The question for Ti7NiSi8 (Pm) is at which biaxial strain in the (001) plane its volume per atom reaches 14.38 Å³, within 0.03 Å³. We answer it with PET-OMat-S calculations in UPET. Runs exist for -2.25, -1.5, -0.75 and 0 % and for no other settings, so the question has to be answered on this grid.

At −2.25 %, the starting point, the result is 14.20 Å³.

As stretching a crystal usually gives it more volume, and the present value is too low, the search moves towards −0.75 %. With this setting we obtain 14.47 Å³.

A linear estimate based on the last two runs places the target at roughly −1.25 %. At −1.5 %, the closest setting we can use, the result is 14.33 Å³.

At this point the target of 14.38 Å³ is bracketed by the neighbouring settings −1.5 % and −0.75 %, yet both results still miss the tolerance. The closest result belongs to −1.5 %, namely 14.33 Å³. If we join the two results by a straight line, it crosses the target at about −1.23 %.